The goal is a volume per atom of 14.33 Å³ for Ti3NiSi4 (Pm), within 0.01 Å³. We change the biaxial strain in the (001) plane and calculate the volume per atom with PBE, using SIESTA. The available settings are -1, 0, +1 and +2 %. No other values can be used.

We start at 0 %. The result is 14.27 Å³. With +1 % we get 14.29 Å³. We chose this setting because the last value was too low and stretching a crystal usually gives it more volume. Right direction, too small a step. We continue to +2 %. The result is 14.33 Å³. This is close enough to 14.33 Å³. We stop after three runs.